For Ga2In2SbP3 (Amm2), which strain along [100] under uniaxial stress gives a volume per atom of 24.51 Å³? A result within 0.01 Å³ counts. We find out with PBE+D4 in VASP 6.6.1. Pick from -2.4, -1.6, -0.8 and 0 %. Those are the only settings we can run.

Our first setting is -1.6 %. It gives 24.62 Å³. The last value was too high. Since stretching a crystal usually gives it more volume, the right move is toward -2.4 %. The result there is 24.51 Å³. The search ends here, after two runs, since this result meets the target within the tolerance.